The question now is which of 8 crystals of space group R3 has a lattice parameter a of 6.50 Å, to within 0.05 Å. I calculate the lattice parameter a with optPBE-vdW in VASP, one candidate at a time.

The table below lists the mean atomic mass of each candidate, which is already known.

```
candidate	mean atomic mass (u)
Mg2GeSnO6	34
Sn3TeSe5	98
SiBPN4	18
Zr3SeS5	57
SnPb3O6	84
Ti3SeS5	43
Hf3SeS5	86
Nb3SeS5	58
```

Among crystals of space group R3, a higher mean atomic mass has mostly gone with a larger lattice parameter a in earlier results, so I let that steer the search.

Starting with Mg2GeSnO6, I get 5.18 Å. Too low, then. I move to SnPb3O6, whose mean atomic mass is higher at 84 u, and get 5.73 Å. That is too low, so I turn to a crystal with a higher mean atomic mass: Sn3TeSe5, at 98 u. It gives 6.85 Å. A linear estimate from the last two runs gives a mean atomic mass of about 94 u. The closest candidate still available is Hf3SeS5, at 86 u, and it comes out at 6.36 Å. After four runs, I have to stop the search here. From the results so far and the rule that guided it, the crystal I want should have a mean atomic mass between 86 u and 98 u, but none of the candidates I have not yet tried falls in that range. The closest I came was Hf3SeS5, with 6.36 Å.